**Finding a crystal of the right band gap among crystals that contain scandium**

The question is which of 12 crystals that contain scandium has a band gap of 3.49 eV to within 0.10 eV. The band gap is obtained candidate by candidate from r2SCAN calculations in GPAW.

Earlier calculations provide the formation energy for each of the candidates, which we collect in the table below.

| candidate | formation energy (eV/atom) |
|---|---|
| Sc5Al3N8 (C2/m) | -1.800 |
| ScAlAs2 (P3m1) | -0.815 |
| ScAuSn (P6_3/mmc) | -0.631 |
| ScAuGe (P6_3mc) | -0.805 |
| ScAlAu (P6_3mc) | -0.811 |
| LuScSiGeO7 (P1) | -3.091 |
| ScZn2Ru (Heusler) | -0.281 |
| ScNbSiGeO8 (I-4m2) | -2.801 |
| YScInN3 (Imm2) | -1.319 |
| Sc3Al2InN6 (Pmm2) | -1.426 |
| YSc2In3N6 (C2/m) | -0.991 |
| MgSc2Ga2 (P4/mbm) | -0.576 |

To decide which candidate to try, we rely on earlier results for crystals that contain scandium, in which those with a higher formation energy mostly have a smaller band gap.

The search starts with MgSc2Ga2, for which the result is 0.00 eV. That is too low, so the next candidate should have a lower formation energy: ScNbSiGeO8, with -2.801 eV/atom, which gives 3.50 eV. This is the crystal we were looking for, so the search ends here after two runs.